### Progress report: thickness of a film with (010) faces and the mean nearest-neighbour distance of Ta2WCN2 (Amm2)

This part concerns Ta2WCN2 (Amm2). Using r2SCAN calculations in the unnamed code, I search for the thickness of a film with (010) faces at which its mean nearest-neighbour distance is 2.14 Å, give or take 0.01 Å. My runs are restricted to 4.4, 8.8, 13.2 and 17.5 Å.

I started at 4.4 Å, which gives 2.11 Å. First run: extreme setting, value too low. Remaining settings lie on one side. Run at 13.2 Å gives 2.17 Å. Between 4.4 Å and 13.2 Å the value must pass the target, so I calculated at 8.8 Å next and got 2.15 Å. That result, 2.15 Å at 8.8 Å, is close enough to 2.14 Å, and the search ends here after three runs.